## The biaxial strain in the (001) plane at which ZrTi2V2N5 (Immm) reaches a target mean nearest-neighbour distance

The task: find the biaxial strain in the (001) plane at which ZrTi2V2N5 (Immm) has a mean nearest-neighbour distance of 2.090 Å, to within 0.001 Å. We compute with PBE in VASP. Only -0.5, 0, +0.5 and +1 % are available as settings for the runs.

We begin with 0 %. The result is 2.094 Å.

We know that stretching a crystal usually moves its atoms apart. With the current value too high, this points to -0.5 %, which yields 2.090 Å.

We accept this result, since it falls within the tolerance around the target 2.090 Å. The search ends after two runs.